For La3InN (Pm-3m), the volume per atom should reach 25.19 Å³, within 0.06 Å³. The task is to find the biaxial strain in the (001) plane at which this happens. Each run is a PBEsol calculation in VASP. The calculations can only be done at -3, -2, -1 and 0 %.

At 0 %, the first run gives 25.97 Å³. So far the result is too high. Since stretching a crystal usually gives it more volume, the next setting should be −1 %. The run with −1 % gives 25.58 Å³.

A straight line through the last two runs reaches the target at about −2.0 %. The nearest available setting is −2 %. It gives 25.20 Å³. The result matches 25.19 Å³ within the tolerance. So the search stops after three runs.